Goal for Si3Sn (R3m): find the thickness of a hydrogen-capped film with (11-20) faces that gives a band gap of 1.497 eV, to within 0.030 eV. Runs are done in Quantum ESPRESSO at the rVV10 level. Before these calculations, all structures had been relaxed using PBE. Calculations are limited to 6.1, 8.1, 10.2 and 12.2 Å.

Beginning with 8.1 Å, the value comes out at 1.205 eV.

With the value below target, the next run goes to 6.1 Å to see the trend. It gives 1.486 eV.

Target reached, and the search ends after two runs.